Protocol: the biaxial strain in the (100) plane needed for a target in-plane stress of Cd4HgTe3Se2 (Imm2)

Aim: the biaxial strain in the (100) plane that brings the in-plane stress of Cd4HgTe3Se2 (Imm2) to -0.649 GPa, within 0.070 GPa. Method: PET-OMat-S+D3(BJ) in UPET. The set of settings I can compute is fixed to -1, -0.5, +0.5 and +1 %, and no other setting can be checked.

The first run, at -0.5 %, gives -0.311 GPa. So far the value is too high. It is known that more stretching needs more tensile stress. I therefore choose -1 % as the next setting and obtain -0.635 GPa. This is close enough to -0.649 GPa, so no further run is needed.